### Looking through crystals of space group Immm for the right minimum direct gap

To find which of 8 crystals of space group Immm reaches a minimum direct gap of 4.5 eV (within 0.1 eV), I calculated candidates one after the other using r2SCAN+rVV10 in the unnamed plane-wave code. Below is the mean atomic mass of each candidate, which was known beforehand.

```
candidate  mean atomic mass (u)
Pb3Se2S                   135.3
Sc4InN5                    36.5
Pb3SeS2                   127.4
YSc4N5                     33.9
Sc4AlN5                    27.7
Rb2NiTe2                   97.0
Sc4GaN5                    32.0
Mg2ZnO3                    27.0
```

Among crystals of space group Immm, a higher mean atomic mass has mostly gone with a smaller minimum direct gap in earlier results. That steered which candidate I picked next. I started with Pb3Se2S, which gave 0.6 eV. The value was below the target. Going to a lower mean atomic mass meant Mg2ZnO3, at 27.0 u, which gave 4.4 eV. That matches the target of 4.5 eV, so the search among the crystals ended here after two runs.